The lattice parameter a of crystals of space group P4/mbm that contain oxygen and the choice of a candidate

Among 9 crystals of space group P4/mbm that contain oxygen, one with a lattice parameter a of 5.55 Å to within 0.01 Å is sought. Each candidate in turn is calculated with PBE in GPAW 26.7.0.

The search can draw on the mean atomic mass of each candidate, already known and given in the table below.

```
candidate  mean atomic mass (u)
LiNbO3                       30
Sr2TiSnO6                    44
NaNbO3                       33
Sr2HfSnO6                    57
Sr2ZrSnO6                    48
SrSnO3                       51
LiTaO3                       47
SrHfO3                       63
NaSbO3                       39
```

Since earlier results for crystals of space group P4/mbm that contain oxygen mostly pair a higher mean atomic mass with a larger lattice parameter a, the candidates are chosen accordingly.

1. The search starts with SrSnO3, which gives 5.73 Å.
2. The value exceeds the target, so the search moves to a lower mean atomic mass, taking NaSbO3 (39 u). Its result is 5.47 Å.
3. By a linear estimate, a mean atomic mass of about 43 u should meet the target. Among the remaining crystals, Sr2TiSnO6 lies nearest with 44 u. Its result is 5.65 Å.

Across three runs, the search narrowed the mean atomic mass of the wanted crystal to the interval from 39 u to 44 u, as the results and the guiding rule require. The candidate list holds no untried crystal in that interval, and the search ends without a result. The closest value obtained was that of NaSbO3, 5.47 Å.